This search covers 8 crystals of space group F-43m. The goal is a density of states near the Fermi level of 1.615 states/eV per atom within 0.060 states/eV per atom, and candidates are calculated one after another using LDA in VASP. Structural relaxation was done separately, with PBE, ahead of the calculations reported here. Each candidate's mean atomic mass is known beforehand and appears in the table below.

| candidate | mean atomic mass (u) |
|---|---|
| CoNi2Cu | 60.0 |
| CoNi2Ru | 69.3 |
| MnCoNi2 | 57.8 |
| Na2CdPb | 91.4 |
| TiNbCo4 | 62.8 |
| NiCuAgSn | 87.2 |
| CoNi2Mo | 68.1 |
| CoNi2Pd | 70.7 |

We rely on a trend seen earlier for crystals of space group F-43m: where the mean atomic mass is higher, the density of states near the Fermi level is mostly lower. This helps decide which candidate comes next.

Run 1: Na2CdPb, giving 0.230 states/eV per atom. The result falls short, so we pick TiNbCo4, with a lower mean atomic mass of 62.8 u. Its result is 1.599 states/eV per atom. That result is within the tolerance, so this crystal is the one sought.